Search among crystals of space group P-4m2 for a target volume per atom

Which of 16 crystals of space group P-4m2 has a volume per atom of 22.54 Å³, within 0.70 Å³? The volume per atom is calculated with PBE in VASP 6.6.1, one candidate at a time.

The following table gives the known mean atomic mass of each candidate.

| candidate | mean atomic mass (u) |
|---|---|
| Ti2Co2SbAs | 68.4 |
| Zr3HfSe8 | 90.3 |
| CdHgS2 | 94.3 |
| Cu2Ag3Au3 | 130.2 |
| Lu2TaNbSi4O16 | 41.3 |
| GaSbAs2 | 85.3 |
| GaAlSb2 | 85.1 |
| Al3Ga3As4P2 | 54.3 |
| Y4Fe3Bi8 | 146.3 |
| La2CuIrSb4 | 127.6 |
| Sc2Ni3Ru3C2 | 59.3 |
| HfNbSi2O8 | 38.0 |
| ReW6Mo | 173.2 |
| LiNd2AgAs4 | 87.9 |
| InAlN2 | 42.5 |
| Nd2MnFe3Si4 | 62.3 |

The choice is guided by earlier results for crystals of space group P-4m2: a higher mean atomic mass usually comes with a larger volume per atom. Starting with InAlN2 gives a volume per atom of 13.11 Å³. The result lies below the target, so CdHgS2 is tried next, as its mean atomic mass is higher (94.3 u). It gives 26.55 Å³. Drawing a straight line through the two most recent results points to a mean atomic mass of roughly 78.8 u. Among the candidates left, GaAlSb2 lies closest, at 85.1 u, and its calculation returned 30.13 Å³. The rule of thumb fails for GaAlSb2, whose result lies further from the target. The mean atomic mass is not the only factor. Since the value is too high, Al3Ga3As4P2 is tried next for its lower mean atomic mass of 54.3 u. It gives 22.67 Å³. This meets the target within the tolerance, so the search ends here with this crystal.